Calculations with PBEsol in VASP 6.6.1 are used to find the strain along [001] under uniaxial stress at which the maximum zone-centre phonon frequency without LO shift of Pb4Se3S (P4/mmm) equals 189.2 cm⁻¹ to within 3.0 cm⁻¹. Calculations are restricted to the settings -4.5, -3, -1.5 and 0 %.

Starting at 0 %, the result is 172.3 cm⁻¹.
With -1.5 %, the next run gives 187.6 cm⁻¹. This follows from the first run, which used the outermost setting and returned a value that was too low, so only one side of the range was left to search.
The search ends here, since the result is close enough to the target. Total: two runs.